**Finding the share of Hf replaced by Zr that gives CaHfTe3 (Pnma) a chosen formation energy**

The aim is to find the share of Hf replaced by Zr that gives CaHfTe3 (Pnma) a formation energy of −1.0760 eV/atom, to within 0.0010 eV/atom. Runs with PBEsol in Quantum ESPRESSO settle the question. Runs are available only at the following settings: 0, 25, 50, 75 and 100 %.

A first run at 100 % yields −1.0941 eV/atom. Since the first value, taken at one end of the available settings, was too low, the remaining candidates all lie on a single side. Next comes 50 %, and it gives −1.0804 eV/atom. A straight line through the last two runs reaches the target at about 34 %. The nearest available setting is 25 %, which gives −1.0734 eV/atom. The search ends without a match. Settings 25 % and 50 % are neighbours, and the target of −1.0760 eV/atom falls between their results, yet both miss the tolerance. The nearer one is 25 %, which gives −1.0734 eV/atom. Drawing a straight line between the two results puts −1.0760 eV/atom at roughly 34 %.